To find the strain along [010] under uniaxial stress that brings the density of AlGa5N6 (Cm) to 5.534 g/cm³ (tolerance 0.006 g/cm³), we ran a series of PBE calculations in VASP. Within this study, runs can be made at -3.6, -2.4, -1.2 and 0 % and at no other setting.

We started at 0 %, which gives 5.496 g/cm³. At this stage the result was too low. It is known that stretching a crystal usually lowers its density, so -2.4 % was chosen next, giving 5.570 g/cm³. A straight line through the last two runs reaches the target at about -1.2 %. The nearest available setting, -1.2 %, gives 5.533 g/cm³. This lies within the tolerance, and the search for 5.534 g/cm³ ended after three runs.